The question in this section is which of 10 aluminium-doped crystals that contain sulfur has a maximum gap near the Fermi level of 1.100 eV, to within 0.070 eV. The maximum gap near the Fermi level was calculated one candidate at a time with PBE in VASP 6.6.1. For each of the candidates, the distance to the site's neighbours is known from previous calculations. These values are given below.

```
candidate   crystal structure                             defect  mean distance to neighbours (Å)
Cd3HgSe2S2                 Pm         Al-doped, cell of 32 atoms                           2.3552
Mg2Zn2TeS3               Amm2         Al-doped, cell of 32 atoms                           2.4090
ZnCdSeS                   R3m         Al-doped, cell of 28 atoms                           2.3803
Cd5Te4S                   R3m         Al-doped, cell of 30 atoms                           2.6805
SnS2                    Fd-3m         Al-doped, cell of 24 atoms                           2.4631
ZnS                  wurtzite         Al-doped, cell of 36 atoms                           2.3090
HgSO4                       –  Al-doped, sheet, cell of 24 atoms                           1.7730
Zn5SeS4                   I-4         Al-doped, cell of 30 atoms                           2.3113
MgZn2CdS4                 R3m         Al-doped, cell of 32 atoms                           2.3327
Li4GeS3O               Cmc2_1         Al-doped, cell of 36 atoms                           1.7787
```

For aluminium-doped crystals that contain sulfur, earlier results suggest that a larger distance to the site's neighbours usually goes with a smaller maximum gap near the Fermi level. This trend helped to decide which candidate to try next.

For the first candidate, Al-doped Li4GeS3O, the maximum gap near the Fermi level is 1.872 eV. Since the result is too high, I moved to Al-doped ZnS, whose distance to the site's neighbours is larger at 2.3090 Å, and this gives 2.033 eV. The rule of thumb does not work for Al-doped ZnS, whose result moved away from the target. The distance to the site's neighbours is evidently not the whole story, and the search goes on. Since the result is too high, I moved to Al-doped Cd5Te4S, whose distance to the site's neighbours is larger at 2.6805 Å, and this gives 0.284 eV. A linear estimate based on the last two results suggests a distance to the site's neighbours of about 2.5072 Å. Of the remaining crystals, Al-doped SnS2 (2.4631 Å) lies nearest to this, and its result is 1.061 eV. As this falls within the tolerance, this crystal is the one sought, and no further crystals were examined.